### Selecting among crystals that contain calcium by density

Which of 13 crystals that contain calcium has a density of 5.3 g/cm³, within 0.1 g/cm³? The density is determined for one candidate at a time with SevenNet using SevenNet-l3i5. Listed below is the known mean atomic mass of each candidate crystal.

<table>
<tr><th>candidate</th><th>structure</th><th>mean atomic mass (u)</th></tr>
<tr><td>SrCaHf2O6</td><td>Imm2</td><td>58.1</td></tr>
<tr><td>Ca2AuO3</td><td>C2/m</td><td>54.2</td></tr>
<tr><td>CaLiAlF6</td><td>P-31m</td><td>20.9</td></tr>
<tr><td>CaSc2HfO6</td><td>R3</td><td>40.4</td></tr>
<tr><td>CaAsO3</td><td>Fm-3m</td><td>32.6</td></tr>
<tr><td>SrCaFe2O6</td><td>P4/mmm</td><td>33.5</td></tr>
<tr><td>SrCaCrBiSe6</td><td>F-43m</td><td>86.2</td></tr>
<tr><td>CaGePb</td><td>half-Heusler</td><td>106.6</td></tr>
<tr><td>CaGeN2</td><td>I-42d</td><td>35.2</td></tr>
<tr><td>SrCaPBr</td><td>P4/mmm</td><td>59.6</td></tr>
<tr><td>Ca3ZrTi2O9</td><td>P-3m1</td><td>30.1</td></tr>
<tr><td>KCaCl3</td><td>cubic perovskite</td><td>37.1</td></tr>
<tr><td>Ca2MgGe2Pb</td><td>P-4m2</td><td>76.2</td></tr>
</table>

Among crystals that contain calcium, earlier results indicate that a higher mean atomic mass mostly goes together with a higher density, which served as a guide in selecting the next candidate. The first calculation, for Ca2AuO3, returns 6.2 g/cm³. Because the last value is too high, KCaCl3 is chosen next for its lower mean atomic mass of 37.1 u, yielding 2.0 g/cm³. Too low a result leads next to CaSc2HfO6, whose mean atomic mass of 40.4 u is higher, and the calculation gives 5.3 g/cm³. This value matches the target of 5.3 g/cm³ within the tolerance, so this crystal is the one sought.